### Finding a crystal with a target change in volume per atom among sulfur-doped crystals

Among 9 sulfur-doped crystals, find one with a change in volume per atom of -0.9 % (tolerance 0.2 %). Calculations: PET-OMAD-S in UPET 0.3.1, one candidate per run. Here are the candidates with their distance to the site's neighbours, taken from earlier calculations:

```
candidate   crystal structure                     defect  mean distance to neighbours (Å)
Ti2AlN               P6_3/mmc  S-doped, cell of 32 atoms                             2.23
PdTe2                    Pa-3  S-doped, cell of 24 atoms                             2.59
Hf2CN                      C2  S-doped, cell of 36 atoms                             2.45
Ge2SnTe2Se               P3m1  S-doped, cell of 24 atoms                             2.87
TiMoN                    Imma  S-doped, cell of 30 atoms                             2.28
ReB2                 P6_3/mmc  S-doped, cell of 24 atoms                             2.02
NiMoP                   P-62m  S-doped, cell of 27 atoms                             2.19
Al5GaAs6                 Pmm2  S-doped, cell of 24 atoms                             2.46
Hf2TiNb3N6               P3m1  S-doped, cell of 48 atoms                             2.37
```

Earlier results for sulfur-doped crystals show that a larger distance to the site's neighbours mostly goes with a smaller change in volume per atom, which guides the choice here.

1. First up: S-doped NiMoP, giving -0.1 %.
2. Above the target. A larger distance to the site's neighbours is tried with S-doped TiMoN (2.28 Å), which gives 3.2 %.
3. That went against the rule of thumb: S-doped TiMoN is further from the target, so more than the distance to the site's neighbours matters. Since the value is too high, the next candidate is S-doped Ge2SnTe2Se, whose distance to the site's neighbours is larger (2.87 Å). Result: -0.7 %.

This crystal fits, so the search stops.